**Finding a crystal with a set gap between filled and empty levels among point defects in crystals that contain gold**

We searched 10 point defects in crystals that contain gold for one with a gap between filled and empty levels of 0.23 eV (within 0.02 eV). Candidates were calculated one after another with r2SCAN in the unnamed plane-wave code.

From earlier calculations we had the following values of distance to the site's neighbours for the candidates.

| candidate | crystal structure | defect | mean distance to neighbours (Å) |
|---|---|---|---|
| Cs4Au6S5 | P31m | 25% Ba | 3.9742 |
| ScAuSn | half-Heusler | 6.25% Y | 2.8794 |
| CsAuO | I4/mmm | 25% F | 2.7546 |
| NaLiAu2I2Br4 | P1 | 16.7% Se | 2.6709 |
| AuPO4 | C2/c | 12.5% Se | 2.1888 |
| AuSbTe | C2/c | Bi-doped, cell of 36 atoms | 3.2312 |
| CsAuBr3 | I4/mmm | Se-doped, cell of 30 atoms | 2.3537 |
| Cs4AgAu3O4 | Fmm2 | Co-doped, cell of 36 atoms | 1.7751 |
| RbAu | CsCl type | 3.7% Ba | 3.3251 |
| LaYCuAuO4 | P-6m2 | Mn-doped, cell of 48 atoms | 1.8377 |

Earlier results had shown that, for point defects in crystals that contain gold, the distance to the site's neighbours and gap between filled and empty levels mostly move in opposite directions, a larger distance to the site's neighbours going with a smaller gap between filled and empty levels. This informed the choice.

We started with Co-doped Cs4AgAu3O4, which gave 0.54 eV.

Since the result was too high, we chose AuPO4 with 12.5% Se, with a larger distance to the site's neighbours (2.1888 Å). Its result was 1.39 eV.

The result for AuPO4 with 12.5% Se moved away from the target, against the rule of thumb, so the distance to the site's neighbours was not all that counted. The search went on. Since the result was too high, we chose Cs4Au6S5 with 25% Ba, with a larger distance to the site's neighbours (3.9742 Å). Its result was 0.00 eV.

The value was below the target. We moved to a smaller distance to the site's neighbours and took RbAu with 3.7% Ba (3.3251 Å), which gave 0.00 eV.

The result fell short of the target, so we went to ScAuSn with 6.25% Y, whose distance to the site's neighbours of 2.8794 Å is smaller. It gave 0.22 eV.

This crystal met 0.23 eV, which ended the search after five runs.